Using CP2K at the optB88-vdW level, we searched for the strain along [1-100] under uniaxial stress giving Si4Ge (R-3m) a volume per atom of 20.834 Å³, within 0.020 Å³. The settings open to us are limited to -1.5, -0.75, 0, +0.75 and +1.5 %.

We started at 0 %, which gives 21.042 Å³. So far the result is too high, and stretching a crystal usually gives it more volume. That points to -1.5 %, which gives 20.835 Å³. That is within the tolerance of the target, so the search stops here.